# Search over pressure for a target mean nearest-neighbour distance of TiTaNbN3 (P3m1)

Calculations (PBEsol, VASP) are used to find at which pressure the mean nearest-neighbour distance of TiTaNbN3 (P3m1) equals 2.1344 Å, to within 0.0020 Å. Runs are possible only at the following settings: 0, 5, 10 and 20 GPa.

A first run at 0 GPa gives 2.1452 Å. The value so far is too high. Since pressure usually brings the atoms closer together, the next setting was taken on the side this indicates: 5 GPa, which gave 2.1346 Å. The result lies within the tolerance of the target, so the search was ended after two runs.